Screening crystals of space group I-42m for a given band gap

Using GPAW with local orbitals with PBEsol, the band gap is calculated for candidates from 8 crystals of space group I-42m, one at a time, until one reaches 0.93 eV within 0.04 eV. Prior to these calculations, all structures had been relaxed using HSE06. Each candidate's mean atomic mass is known beforehand and is given in the table below.

| candidate | mean atomic mass (u) |
|---|---|
| Zn2AlCuTe4 | 91.46 |
| CdAg2I4 | 119.39 |
| Cu2HgGeS4 | 66.07 |
| ZnIn2SnP4 | 67.20 |
| CdCu2I4 | 106.73 |
| NaAlHg2S4 | 72.42 |
| AlAuHg2S4 | 94.17 |
| AlAgHg2S4 | 83.03 |

Previous results show a tendency, within crystals of space group I-42m, for a higher mean atomic mass to go with a larger band gap. This informs the order in which candidates are examined. The search starts with ZnIn2SnP4, which gives 0.64 eV. The result lies below the target. The next choice, NaAlHg2S4, has a higher mean atomic mass of 72.42 u and gives 0.93 eV. This meets the target of 0.93 eV to within tolerance, and the search among the crystals ends.